Using PBEsol in Quantum ESPRESSO, I calculate the density of 11 crystals of three elements one by one until one comes to 7.1 g/cm³, within 0.2 g/cm³.

I list the known mean atomic mass for each candidate here.

```
candidate  structure  mean atomic mass (u)
TiAlMo2       P4/mmm                 66.69
Mg3ZnS4       P4/mmm                 33.32
W2SiC           R-3m                101.94
Sc3In2N5      I4/mmm                 43.45
Si5GeN8        F-43m                 23.22
CoNiCu          P3m1                 60.39
V4Ru4N          Imm2                 69.12
CaCdPb         P-62m                119.90
Zr5Hf2N7        C2/m                 65.08
Ti2FeCo      Heusler                 52.63
ZnCdTe2         P3m1                108.25
```

Among crystals of three elements, earlier results show that a higher mean atomic mass mostly comes with a higher density. So I use the mean atomic mass to decide which candidate to try. The first candidate is W2SiC, and its density comes out as 13.4 g/cm³. Too high. The next candidate should have a lower mean atomic mass, so I pick Si5GeN8 (23.22 u), which gives 4.5 g/cm³. I draw a straight line through the last two points and read off a mean atomic mass of about 46.22 u. Among those left, Sc3In2N5 (43.45 u) is nearest, and I get 6.2 g/cm³. A straight line through the last two results puts the target at a mean atomic mass of about 54.16 u. Of the candidates left, Ti2FeCo comes nearest (52.63 u), and it gives 7.0 g/cm³. It matches the target of 7.1 g/cm³ within the tolerance, so this is the crystal I was looking for.